At which pressure does the lattice parameter a of Sc3InO6 (Pm) reach 5.971 Å, within 0.005 Å? Calculations with PBE in GPAW answer this question. Calculations can only be run at 0, 2, 4 and 8 GPa.

With the first setting, 8 GPa, the value is 5.908 Å. Because pressure usually shortens the lattice parameters, a value that is too low calls for a move toward 2 GPa. The run there gives 5.971 Å. This lies within the tolerance, and the search ends here.